For Al7NiPt2Ru4 (P4mm), we look for the strain along [110] under uniaxial stress that gives a density of 9.38 g/cm³, accepting a deviation of 0.01 g/cm³. The runs are done with VASP at the PBEsol level. In this protocol, the allowed settings are fixed to -2.4, -1.2, 0, +1.2 and +2.4 %. Intermediate settings cannot be run.

The starting point is +1.2 %, with a result of 9.27 g/cm³. Known from physics: stretching a crystal usually lowers its density. With the current value too low, the search moves to 0 % and obtains 9.32 g/cm³. A straight line through the last two runs reaches the target at about -1.4 %. The nearest available setting is -1.2 %, which gives 9.38 g/cm³. The target is reached within the tolerance after three runs, and the search is complete.